The goal is a Fermi velocity of 3.92 ×10⁵ m/s for TaP (NiAs type), with a tolerance of 0.01 ×10⁵ m/s, and the setting we vary is the pressure. Each run is a PBEsol calculation in GPAW. We can only run the calculation at a fixed set of settings, namely 0, 2.5, 5 and 7.5 GPa.

Our first setting is 0 GPa, and it gives 3.84 ×10⁵ m/s. So the opening run was at the edge of the range, and it gave too low a value. There is no room to go further out, which means every remaining candidate is on one side. We take 2.5 GPa next and get 3.88 ×10⁵ m/s.

A linear estimate from the last two points puts the target near 5.0 GPa. So we go to 5 GPa, the closest available setting, and get 3.91 ×10⁵ m/s. So the result falls within the tolerance, and the search is finished after three runs.

Putting it all together, this table shows each run in the sequence we did them.

<table>
<tr><th>pressure (GPa)</th><th>mean Fermi velocity (×10⁵ m/s)</th></tr>
<tr><td>0</td><td>3.84</td></tr>
<tr><td>2.5</td><td>3.88</td></tr>
<tr><td>5</td><td>3.91</td></tr>
</table>